The question is which of 11 crystals that contain cobalt has a density of 6.935 g/cm³, within 0.200 g/cm³. I answer it by calculating the candidates one after another with PBEsol in VASP 6.6.1.

For every candidate I already have the mean atomic mass, given in this table.

```
candidate           mean atomic mass (u)
TiCo (P4/nmm)                         53
Co7Mo6 (R-3m)                         76
Al2Co2CuPt (P-4m2)                    72
Mn2FeCo5 (C2/m)                       58
Ta2Co9Mo (R-3m)                       82
ZrTiTa2Co8 (P3m1)                     81
Al4CoCuPt2 (Cmmm)                     78
FeCoO2 (P4/mmm)                       37
Ta5Co11 (P4mm)                        97
BaLaCo2O6 (P4/mmm)                    49
MgCoO2 (P3m1)                         29
```

I used a trend from earlier results for crystals that contain cobalt. Those with a higher mean atomic mass mostly also have a higher density. I started with Ta5Co11. Its density comes out as 13.257 g/cm³. The value is above the target. I therefore chose TiCo, with its lower mean atomic mass of 53 u, and got 6.834 g/cm³. That result, 6.834 g/cm³ for TiCo, is close enough to 6.935 g/cm³, and the search ends here after two runs.